Screening of crystals that contain potassium for a target basal-plane thermal expansion coefficient at 300 K

From 12 crystals that contain potassium, a crystal with a basal-plane thermal expansion coefficient at 300 K of 28.3 ×10⁻⁶/K, within 1.0 ×10⁻⁶/K, was sought. Each candidate was calculated individually with PBEsol in Quantum ESPRESSO 7.5.

Earlier calculations had given the bulk modulus of every candidate. These values are collected in the following table.

```
candidate	structure	bulk modulus (GPa)
K2NiCl4	P4/mmm	15
KHF2	I4/mcm	29
KLiS	P4/nmm	31
KNbO3	R3m	135
KYSe2	R-3m	39
KNbS2	P6_3/mmc	79
KNbO2	P6_3/mmc	153
KLiTe	P4/nmm	22
KLaO2	R-3m	72
KTlO2	R-3m	83
KZnAs	P6_3/mmc	35
KYS2	R-3m	47
```

Candidates were selected using the trend found earlier for crystals that contain potassium: a higher bulk modulus mostly came with a smaller basal-plane thermal expansion coefficient at 300 K. The search began with KLaO2, which gave 9.3 ×10⁻⁶/K. The result was too low, so a crystal with a lower bulk modulus was chosen next: K2NiCl4, with a bulk modulus of 15 GPa. It gave 34.6 ×10⁻⁶/K. A straight line through the last two results placed the target at a bulk modulus of about 29 GPa. Of the remaining candidates, KHF2 came closest (29 GPa) and gave 41.9 ×10⁻⁶/K. The rule of thumb failed for KHF2, whose result lay further from the target. The bulk modulus alone was therefore not decisive, and the search went on. As the last result was too high, the search moved to a higher bulk modulus and took KYS2 (47 GPa), giving 11.9 ×10⁻⁶/K. As the last result was too low, the search moved to a lower bulk modulus and took KLiS (31 GPa), giving 27.8 ×10⁻⁶/K. With this result, the crystal that was looked for had been found.